At what biaxial strain in the (001) plane is the strain normal to the plane of Cu3Au (Cu3Au type) equal to 2.10 %, within 0.20 %? r2SCAN calculations in VASP give the answer. Calculations can be done at -1.6, -0.8, +0.8 and +1.6 % and at no other setting.

A run at +0.8 % yields −1.15 %.

So far the result is too low. Because a crystal that is stretched in a plane usually gets thinner across it, the search moves to −0.8 %, which gives 1.12 %.

A straight line through the last two runs reaches the target at about −1.49 %. The nearest available setting is −1.6 %, which gives 2.19 %.

The result lies within the tolerance, so no further run is needed.